This search covers 11 crystals of space group Pmm2. It looks for a bulk modulus of 205 GPa, within 7 GPa. Each run is a SevenNet-l3i5 calculation in SevenNet for a single candidate.

The volume per atom of each candidate is known from earlier calculations. The values are listed below.

\begin{tabular}{lr}
\hline
candidate & volume per atom (Å³) \\
\hline
AlCuAg2 & 15.70 \\
TiTaW2Si4 & 15.02 \\
Ti2NbCo8W & 12.30 \\
AlSb3As4 & 25.27 \\
Cs2TaNbO6 & 18.84 \\
Ba5SrGaBiO2 & 33.27 \\
Cu5Ag7Sn3Sb & 17.64 \\
NiAg2Sn & 17.15 \\
Co6Si5Ge & 11.37 \\
Co3RhRu4 & 12.93 \\
Cu3Pt3SnSb & 15.95 \\
\hline
\end{tabular}

Guide for the search: earlier results for crystals of space group Pmm2. In these, the bulk modulus is mostly lower where the volume per atom is larger.

1. The first calculation is for TiTaW2Si4. The result is 160 GPa.
2. The last result is too low. A crystal with a smaller volume per atom is next. This is Ti2NbCo8W, with a volume per atom of 12.30 Å³. It gives 206 GPa.

This is the crystal looked for. The search concludes.